A crystal is sought among 14 films that contain gallium whose electron affinity lies within 0.060 eV of 3.863 eV. The candidates are calculated in turn with r2SCAN, run in GPAW 26.7.0. The structures used here come from an earlier relaxation with PBEsol. Earlier calculations give the following values of band gap for the candidates.

| candidate | crystal structure | film | band gap (eV) |
|---|---|---|---|
| AlGaPN(11-20) | P3m1 | 7.0 Å | 1.5 |
| Y3GaO6(0001) | – | 10 Å, Ga at the surface | 4.5 |
| Ga2O3(100) | C2/m | 11.9 Å | 2.9 |
| Al2GaP3(100) | Imm2 | 5.8 Å | 0.7 |
| NaLiGa2Te4(100) | I-4 | 6.8 Å | 1.6 |
| GaIn2As3(11-20) | P3m1 | 8.4 Å | 1.3 |
| Ga2AsP(100) | Pmn2_1 | 3.9 Å | 2.0 |
| Ga3AsP2(11-20) | P3m1 | 7.8 Å | 1.4 |
| Al4GaP5(100) | Imm2 | 7.7 Å | 1.7 |
| Al2Ga4Sb3As3(11-20) | – | 8 Å, Sb at the surface | 0.7 |
| LiGaS2(100) | Pna2_1 | 16.4 Å | 2.9 |
| AlGaInP3(11-20) | P3m1 | 5.9 Å | 0.8 |
| GaAs(110) | zinc blende | 18.1 Å | 1.2 |
| Ga3AlN4(010) | Cm | 4.7 Å | 1.9 |

For films that contain gallium, earlier results suggest that a larger band gap usually comes with a smaller electron affinity, so the choice follows that trend. We start with Al4GaP5(100), which gives 4.274 eV. This is too high, so a crystal with a larger band gap is taken next: Ga2AsP(100), with 2.0 eV. It gives 3.656 eV. The last two points, taken on a straight line, give about 1.9 eV as the band gap for the target. The nearest remaining crystal is Ga3AlN4(010), at 1.9 eV, and it yields 3.844 eV. Since this value is within the tolerance of the target, the crystal is the one sought, found after three runs.